At which biaxial strain in its plane does the electron affinity of Sb2S3 (single layer) reach 5.09 eV, within 0.02 eV? I answer this question with calculations using PBEsol in VASP 6.6.1. The available data are limited to the settings -1, -0.5, 0, +0.5 and +1 %.

The first run, at 0 %, gives 5.17 eV. This is too high. Since one run does not tell me in which direction to move, I made a second run at -1 %, which gives 5.00 eV. From the last two runs, a linear estimate puts the target at roughly -0.47 %. At -0.5 %, the nearest available setting, the result is 5.09 eV. This lies within the tolerance of the target, so I end the search here, after three runs.